The task for SiGe7 (P3m1) is to find the strain along [11-20] under uniaxial stress that brings its mean nearest-neighbour distance to 2.439 Å, within 0.001 Å, using r2SCAN calculations in GPAW 26.7.0. We can run at -2.25, -1.5, -0.75 and 0 %, with nothing in between.

At -2.25 %, the first calculation returns 2.422 Å.
Result too low at this point. It is known that stretching a crystal usually moves its atoms apart. Following that, -1.5 % was tried and gave 2.428 Å.
Drawing a straight line through the two latest results puts the target at about -0.12 %, so 0 % is used as the nearest available setting. Result: 2.440 Å.
That is within tolerance, so the search stops here.

The table below collects every run so far, in order of execution.

```
strain (%)  mean nearest-neighbour distance (Å)
-2.25                                     2.422
-1.5                                      2.428
0                                         2.440
```